Using PBE in VASP, the strain along [010] under uniaxial stress was adjusted from run to run to bring the transverse strain of Si2GeSn3N8 (Pm) to -0.27 %, within 0.03 %. The available settings are limited to -1.5, -0.75, +0.75 and +1.5 %.

The first run, at -0.75 %, gives 0.13 %.

It is known that a crystal that is stretched in one direction usually shrinks across it. As the value at this point was too high, +0.75 % was chosen next and returned -0.13 %.

Drawing a straight line through the last two results puts the target near +1.56 %. At +1.5 %, the nearest setting available, the value is -0.26 %.

That lies close enough to -0.27 %, and the search stops after three runs.